**Pressure that gives K2Hg2BiSb (P-6m2) the wanted mean nearest-neighbour distance**

Calculations with PBEsol in VASP are used to find a suitable pressure for K2Hg2BiSb (P-6m2). The target is a mean nearest-neighbour distance of 3.07 Å. The tolerance is 0.01 Å. Only the settings 0, 1, 2 and 3 GPa are available for runs.

The starting setting is 1 GPa. The calculated value there is 3.09 Å.

The current value is too high. It is known that pressure usually brings the atoms closer together. The search therefore moves to 2 GPa, which gives 3.07 Å. This value lies within the tolerance. The search is complete after two runs.